Consider GaBP2 (P-4m2). Calculations with PBEsol in the unnamed code are used to find the biaxial strain in the (001) plane at which its mean nearest-neighbour distance equals 2.094 Å, to within 0.002 Å. The setting cannot be varied freely here, because results can be obtained at -3, -2, -1 and 0 % and at no other values.

At 0 %, the starting point, the result is 2.103 Å. So far the value is too high. Since stretching a crystal usually moves its atoms apart, the next setting should lie on the side that corrects this, and we therefore try -2 %, which gives 2.082 Å. The straight line through the two latest runs meets the target at about -0.9 %. Taking the nearest available setting, -1 %, we find 2.093 Å. This falls within the tolerance, and with it the search ends after three runs in all.

To close the exercise, the table below summarizes each run in the sequence in which it was made.

```
strain (%)	mean nearest-neighbour distance (Å)
0	2.103
-2	2.082
-1	2.093
```